We have 10 crystals of space group R3m that contain phosphorus and want the one whose shear modulus is 41.97 GPa, give or take 1.00 GPa. Using PET-MAD-S 1.6 in UPET, we compute the shear modulus candidate by candidate. Here is the formation energy for each candidate, taken from earlier calculations.

```
candidate,formation energy (eV/atom)
CaAg4SbP,-0.3008
Al5AsP4,-0.7087
LuCuPF,-1.8909
In4Sb2PN,0.0117
In4SbAs2P,-0.3157
ZnRuP2,-0.1525
Al2AsP,-0.6671
GaIn4Sb2P3,-0.2339
AlInP2,-0.5264
AlIn6P7,-0.4116
```

Earlier results for crystals of space group R3m that contain phosphorus show that those with a higher formation energy mostly have a lower shear modulus. We use this to guide the choice.

We begin with Al2AsP, which gives 43.36 GPa. Too high, so we move to a higher formation energy and try AlIn6P7 (-0.4116 eV/atom), which gives 31.83 GPa. Since the result is below the target, we pick AlInP2, with a lower formation energy of -0.5264 eV/atom. Result: 36.29 GPa. Let's close this search. Our rule and the runs so far tell us the right crystal should sit between -0.6671 eV/atom and -0.5264 eV/atom in formation energy. There is no remaining candidate in that interval. Of everything we computed, Al2AsP came closest, with 43.36 GPa.